At which strain along [11-20] under uniaxial stress does the volume per atom of Mn2ZnCdTe4 (R3m) reach 32.62 Å³? A deviation of 0.01 Å³ is allowed. The runs use PBE in VASP. The settings at which a calculation may be performed are restricted to -0.8, 0, +0.8 and +1.6 %.

The search begins at 0 %. There the value is 32.45 Å³. So far the result was too low. It is known that stretching a crystal usually gives it more volume. That pointed to +1.6 % as the next setting. The run gave 32.62 Å³. This is within the tolerance. The search ends here.